## Finding the strain along [001] under uniaxial stress that gives RbNbO3 (Amm2) a target minimum direct gap

Which strain along [001] under uniaxial stress brings the minimum direct gap of RbNbO3 (Amm2) to 3.081 eV within 0.020 eV? PBEsol runs in VASP decide it. The settings are limited to -2.4, -1.2, 0, +1.2 and +2.4 %.

Beginning at 0 %: 2.946 eV. Too low. A second run at -2.4 % shows which way to go. It gives 2.709 eV. A straight line through the last two results points to about +1.4 %. +1.2 % is the nearest setting and gives 3.075 eV. This is within tolerance, and the search ends after three runs.